### Targeting a given volume per atom within crystals that contain hafnium

The search covers 16 crystals that contain hafnium, looking for a volume per atom of 14.3 Å³ with a tolerance of 0.8 Å³. Each candidate is calculated separately with PBE in the unnamed code. Each candidate comes with a known mean atomic mass, listed here.

| candidate | structure | mean atomic mass (u) |
|---|---|---|
| Hf2AlN3 | P-3m1 | 71 |
| BaHf3H2 | I4/mmm | 112 |
| Hf5S3 | P4/mmm | 124 |
| HfMo | Cmmm | 137 |
| HfO2 | Pm | 70 |
| HfH6 | I4/mmm | 26 |
| HfS4 | P4/mmm | 61 |
| HfMoTe6 | Fm-3m | 130 |
| Lu3HfBe4 | Im-3m | 92 |
| Hf2H | F-43m | 119 |
| HfPt2 | fluorite | 190 |
| HfC5 | Pmmm | 40 |
| HfAl2N3 | P3m1 | 46 |
| HfPb2Sb3 | C2/m | 160 |
| HfPb2 | I4/mmm | 198 |
| Hf4H3 | P-42m | 102 |

Among crystals that contain hafnium, a higher mean atomic mass mostly goes with a larger volume per atom, according to earlier results. The search uses this trend to pick the next candidate.

For HfPt2, the first candidate, the result is 20.4 Å³. A value that is too high calls for a lower mean atomic mass, so HfPb2Sb3, whose mean atomic mass is 160 u, is calculated next, giving 30.7 Å³. HfPb2Sb3 does not follow the rule of thumb, since its result lies further from the target. Factors besides the mean atomic mass play a part, and the search continues. The next candidate, HfS4, has a lower mean atomic mass of 61 u, chosen because the last result was too high. Its result is 20.6 Å³. Since the result exceeds the target, the next choice is HfC5, whose mean atomic mass of 40 u is lower. It yields 14.2 Å³. The target of 14.3 Å³ is met by HfC5, at 14.2 Å³, after four runs.